## Matching a target ionisation energy within a set of films that contain strontium

We want to find, among 14 films that contain strontium, one with an ionisation energy of 2.8 eV (within 0.2 eV). Each candidate is calculated in turn using HSE06@PBE in GPAW 26.7.0. For the structures themselves, a relaxation with PBEsol was done first, and these calculations start from it.

For each candidate we already have the band gap from earlier calculations:

| candidate | crystal structure | film | band gap (eV) |
|---|---|---|---|
| SrCaS2(110) | – | 8 Å, Ca at the surface | 3.378 |
| SrO(001) | rock salt | 10.3 Å | 3.792 |
| BaSrF4(110) | – | 8 Å, Ba at the surface | 7.204 |
| Sr2Si(010) | Pnma | 10.2 Å | 0.497 |
| BaSrPI(11-20) | R3m | 6.9 Å | 1.405 |
| Sr4Sb2O(100) | I4/mmm | 9.9 Å | 0.891 |
| SrSnO2(010) | P2_1/m | 6.6 Å | 3.016 |
| SrCO3(001) | Pnma | 16.8 Å | 5.240 |
| Sr2MgH5Cl(10-10) | – | 9 Å, Cl at the surface | 3.324 |
| SrSb2O6(10-11) | P-31m | 7.0 Å | 3.979 |
| Sr2CN2Cl2(010) | C2/m | 6.3 Å | 4.081 |
| BaSrNF(11-20) | R3m | 7.7 Å | 1.501 |
| SrZnO2(001) | Pnma | 16.9 Å | 3.694 |
| SrF2(110) | fluorite | 4.1 Å | 7.862 |

For films that contain strontium, earlier results show that those with a larger band gap mostly have a higher ionisation energy. That helps decide which candidate to try next.

I started with Sr2CN2Cl2(010), whose ionisation energy comes out as 5.4 eV. Too high, so the next choice is BaSrPI(11-20), whose band gap is smaller at 1.405 eV. The result is 3.5 eV. This is too high. Going to a smaller band gap leads to Sr2Si(010), at 0.497 eV, which gives 2.8 eV. So this is the one, and the search ends after three runs.